This memo describes a search for the biaxial strain in the (001) plane at which ZrNb2Pb3O9 (P4/mmm) has a volume per atom of 14.332 Å³, with a tolerance of 0.040 Å³. The calculations use PET-OMat-S in UPET. Calculations are available only at the following settings: -2, -1, 0, +1 and +2 %.

An initial run is made at -2 % and gives 13.807 Å³.

At this stage the result is too low. It is known that stretching a crystal usually gives it more volume. The search therefore moves to -1 %, where the value is 13.983 Å³.

A straight line through the last two runs reaches the target at about +1.0 %. The nearest available setting is +1 %, which gives 14.358 Å³.

The result agrees with the target of 14.332 Å³ within the tolerance, so no further runs are needed.